Here, 9 crystals of space group P-4m2 are candidates, and the task is to find one whose shear modulus is 14 GPa, within 2 GPa. Shear modulus is calculated for each in turn with optB88-vdW in CP2K.

Values of the mean nearest-neighbour distance from earlier calculations are collected below for all candidates.

| candidate | mean nearest-neighbour distance (Å) |
|---|---|
| GaAlSb2 | 2.70 |
| GaAlP2 | 2.38 |
| Pt2NCl | 2.16 |
| LiInSe2 | 2.56 |
| Pt2BrN | 2.20 |
| GaAlAs2 | 2.49 |
| YGaN2 | 2.10 |
| GaBP2 | 2.13 |
| SiSnC2 | 2.00 |

Earlier results for crystals of space group P-4m2 show that those with a larger mean nearest-neighbour distance mostly have a lower shear modulus, and this guides the choice. The search begins with GaBP2, which gives 82 GPa. LiInSe2 follows, as its mean nearest-neighbour distance of 2.56 Å is larger and the last result was too high. The result is 15 GPa. This matches the target of 14 GPa within the tolerance, and after two runs the crystal sought has been found.